### Finding the strain along [010] under uniaxial stress at which IrWO4 (Cmmm) reaches a set volume per atom

Sought is the strain along [010] under uniaxial stress that brings the volume per atom of IrWO4 (Cmmm) to 11.153 Å³, to within 0.008 Å³, as calculated with optB88-vdW in VASP 6.6.1. At settings other than -2.4, -1.6, -0.8 and 0 %, no runs are possible.

At 0 %, the first run gives 11.304 Å³. Here the value is too high. It is known that stretching a crystal usually gives it more volume, so -0.8 % is chosen next. The run gives 11.254 Å³. A straight line through the last two runs reaches the target at about -2.42 %. The nearest available setting is -2.4 %, which gives 11.154 Å³. The search therefore ends here, after three runs, with a result close enough to 11.153 Å³.